## Searching crystals that contain germanium for a chosen band gap

We search 11 crystals that contain germanium for a band gap of 4.537 eV, within 0.200 eV, calculating one candidate at a time with LAK in VASP. The structures come from an earlier relaxation with PBE.

Our starting point is the mean atomic mass of each candidate, listed below.

\begin{tabular}{lr}
\hline
candidate & mean atomic mass (u) \\
\hline
Pt2SiGe (Pmma) & 123 \\
SiGeCSO (Cc) & 32 \\
Si4GeC3 (P-43m) & 28 \\
Si2GeN4 (Pm) & 26 \\
MgGeO3 (I4/mcm) & 29 \\
Mg2GeSnO6 (R3) & 34 \\
CdGeBiN (P3m1) & 102 \\
Hf5GeN8 (Pm) & 77 \\
TaGe2 (P6\_222) & 109 \\
SiGeSn2O8 (C2) & 39 \\
Ge9Pb (Imm2) & 86 \\
\hline
\end{tabular}

Earlier results on crystals that contain germanium point to a trend: where the mean atomic mass is higher, the band gap is mostly smaller. This trend guides the choice.

The first candidate is Si4GeC3. It gives 0.000 eV.

Since the value lies below the target, we move to a lower mean atomic mass and take Si2GeN4, at 26 u. It yields 4.430 eV.

This is the crystal we are looking for, so the search stops here.